Finding the biaxial strain in the (001) plane that gives Co3NiSi8 (I4/mmm) its target strain normal to the plane

This memo tracks a search: for Co3NiSi8 (I4/mmm), what biaxial strain in the (001) plane brings the strain normal to the plane to -1.247 % within 0.200 %? Each run uses PBE in GPAW. We can run the calculations at -2, -1, +1 and +2 % and at no other settings.

The first run, at -2 %, gives 2.641 %. So far the result is too high. We know that a crystal that is stretched in a plane usually gets thinner across it, so that points to +1 % as the next setting. It gives -1.141 %. The search ends here, since this is within the tolerance. Total: two runs.